### Searching crystals of 5 elements for a chosen band gap

Here we look for a crystal with a band gap of 0.7 eV, within 0.1 eV, among 8 crystals of 5 elements. One candidate at a time is calculated with PBE using ABINIT. Before we start, let's look at the formation energy of each candidate, as found in earlier calculations.

```
candidate,structure,formation energy (eV/atom)
NaAlGaAgO4,P-3m1,-1.69
NaLiMg2V2O8,Amm2,-2.47
BaSrZrTiO6,Pmmm,-3.16
Sc2AlGaIn2N6,Pm,-0.66
BaNa2MgP2O8,P-3,-2.54
Zr4HfTaNbN7,Cm,-1.52
CsRbSn4Br5Cl5,P1,-1.24
ZrAlIn2BO6,R3m,-2.13
```

For crystals of 5 elements, earlier results show a common pattern: when the formation energy is higher, the band gap is mostly smaller. Let's use that to pick candidates. As a first try, Zr4HfTaNbN7 gives 0.0 eV. That falls short, so the next candidate is NaAlGaAgO4, with a lower formation energy of -1.69 eV/atom. Its result is 0.4 eV. Next, we draw a straight line through the last two results. It meets the target near a formation energy of -1.82 eV/atom, so we take ZrAlIn2BO6, the closest remaining candidate at -2.13 eV/atom, and get 2.5 eV. After three runs, it is time to take stock. The rule behind the search, together with the results we have, places the wanted formation energy between -2.13 eV/atom and -1.69 eV/atom. No candidate that is still untried lies in that range. Of everything computed, NaAlGaAgO4 came nearest, at 0.4 eV.